At which biaxial strain in the (11-20) plane does the density of NaNbO3 (R3m) reach 4.08 g/cm³, within 0.01 g/cm³? We answer this with calculations using PBE in VASP 6.6.1. Only the following settings can be used in a run: 0, +1.2, +2.4 and +3.6 %.

At 0 %, the first run gives 4.27 g/cm³. At this point the result is too high. It is known that stretching a crystal usually lowers its density. Applying this, the next setting is +1.2 %, and the run gives 4.21 g/cm³. A linear estimate from the last two runs puts the target near +3.8 %. We use the closest available setting, +3.6 %. It gives 4.08 g/cm³. The value is close enough to the target of 4.08 g/cm³, so no further run is needed.